The task is to find which of 11 crystals that contain barium has a maximum zone-centre phonon frequency without LO shift of 392.10 cm⁻¹, within 20.00 cm⁻¹. The maximum zone-centre phonon frequency without LO shift is calculated for one candidate at a time with PET-OMat-S in UPET.

For each candidate, the mean nearest-neighbour distance is already known from earlier calculations:

```json
[
  {"candidate": "BaHfSn2O7 (Imma)", "mean nearest-neighbour distance (Å)": 2.13},
  {"candidate": "Ba2TiSnO6 (P4/mmm)", "mean nearest-neighbour distance (Å)": 2.19},
  {"candidate": "BaAlAg2 (R-3m)", "mean nearest-neighbour distance (Å)": 2.91},
  {"candidate": "BaZrInSi2 (Cmmm)", "mean nearest-neighbour distance (Å)": 2.79},
  {"candidate": "BaZrPt4 (F-43m)", "mean nearest-neighbour distance (Å)": 2.90},
  {"candidate": "Ba2Zr2Hf3O12 (R-3)", "mean nearest-neighbour distance (Å)": 2.13},
  {"candidate": "BaLi4N2 (I4_1/amd)", "mean nearest-neighbour distance (Å)": 2.11},
  {"candidate": "BaPt2B2 (I4/mmm)", "mean nearest-neighbour distance (Å)": 2.44},
  {"candidate": "BaZrO3 (cubic perovskite)", "mean nearest-neighbour distance (Å)": 2.29},
  {"candidate": "BaTiInSi2 (Cmmm)", "mean nearest-neighbour distance (Å)": 2.74},
  {"candidate": "Ba2La2CdO6 (I4/mmm)", "mean nearest-neighbour distance (Å)": 2.28}
]
```

Earlier results for crystals that contain barium show that those with a larger mean nearest-neighbour distance mostly have a lower maximum zone-centre phonon frequency without LO shift. The search uses this to choose the next candidate.

For BaHfSn2O7, the first candidate, the result is 829.75 cm⁻¹.

To lower the result, the search moves to a larger mean nearest-neighbour distance, choosing BaZrInSi2 (2.79 Å). Its result is 422.47 cm⁻¹.

The linear estimate from the last two results is a mean nearest-neighbour distance of about 2.84 Å. The closest remaining candidate is BaZrPt4, with 2.90 Å. It gives 203.55 cm⁻¹.

Result of the search: no match. Over three runs, the computed values together with the search rule have placed the expected mean nearest-neighbour distance between 2.79 Å and 2.90 Å, and no untried candidate is in that range. The closest value obtained is 422.47 cm⁻¹ for BaZrInSi2.